Finding the pressure that gives SrHfAl2O6 (R32) a chosen volume per atom

The target is a volume per atom of 9.95 Å³ for SrHfAl2O6 (R32), within 0.04 Å³, and the variable to adjust is the pressure. Each run was a calculation with PBEsol in Quantum ESPRESSO 7.5. For this part of the report, the only settings that could be modelled were 0, 4, 8 and 16 GPa.

At 0 GPa, the first calculation gives 10.16 Å³.

It is known that pressure lowers the volume per atom. As the result up to this point was too high, this pointed towards 8 GPa, which gave 9.76 Å³.

A straight line through the last two runs reaches the target at about 4.2 GPa. The nearest available setting is 4 GPa, which gives 9.95 Å³.

Since this is within the tolerance, the search stopped at this point, having taken three runs.

A summary of each run, in the sequence in which they were made, is given in the table below.

| pressure (GPa) | volume per atom (Å³) |
|---|---|
| 0 | 10.16 |
| 8 | 9.76 |
| 4 | 9.95 |